At what strain along [111] under uniaxial stress does CsAu (CsCl type) attain a density of 8.241 g/cm³, to within 0.005 g/cm³? Calculations with LDA in VASP are used to answer this. Calculations are available only at the following settings: -2.25, -1.5, -0.75 and 0 %.

At -1.5 %, the initial calculation yields 8.279 g/cm³. The result up to this point is too high. Given that stretching a crystal usually lowers its density, the setting -0.75 % is examined next. It gives 8.244 g/cm³. The target of 8.241 g/cm³ is thereby met within the tolerance, and the search stops here.